The strain along [010] under uniaxial stress is sought at which Mg2Cd (Cmcm) has a mean nearest-neighbour distance of 3.111 Å, to within 0.001 Å. The mean nearest-neighbour distance is calculated with MACE-MPA-0 using MACE 0.3.16. Calculations are available only at the following settings: 0, +0.8, +1.6 and +2.4 %.

Run 1 is made at 0 % and gives 3.088 Å. It is known that stretching a crystal usually moves its atoms apart. As the value was too low, the search moved to +0.8 %, and the result was 3.099 Å. The linear estimate from the last two runs is about +1.67 %. The run is made at +1.6 %, the nearest available setting, and gives 3.111 Å. The result agrees with the target of 3.111 Å within the tolerance, so no further runs were made.